Goal: among 13 crystals of space group P4/mmm that contain oxygen, find one with a minimum direct gap of 3.177 eV within 0.070 eV. Each candidate is calculated in turn with RPBE using SIESTA. Listed below is the formation energy for each candidate, taken from earlier calculations.

| candidate | formation energy (eV/atom) |
|---|---|
| CaTi2PbO6 | -2.634 |
| Cs2TaNbO6 | -2.326 |
| RbLaTi2O6 | -3.022 |
| Sr2ZrTiO6 | -3.222 |
| Sr2TiSnO6 | -2.623 |
| RbLaZr2O6 | -3.197 |
| Mg3ZnO4 | -2.394 |
| RbLaSn2O6 | -2.000 |
| BaTi2PbO6 | -2.641 |
| RbLaHf2O6 | -3.253 |
| HfPbSO2 | -1.948 |
| K2TaNbO6 | -2.589 |
| Na2TaNbO6 | -2.571 |

For crystals of space group P4/mmm that contain oxygen, a higher formation energy has mostly gone with a smaller minimum direct gap in earlier results. The choice is guided by that. For RbLaHf2O6, the first candidate, the minimum direct gap is 3.608 eV. Above target, so the search moves to a higher formation energy: RbLaTi2O6 at -3.022 eV/atom gives 1.942 eV. Linear estimate: a formation energy near -3.193 eV/atom. The closest remaining candidate is RbLaZr2O6 at -3.197 eV/atom, which yields 3.187 eV. This is the crystal that was looked for. It meets 3.177 eV, and the search needed three runs.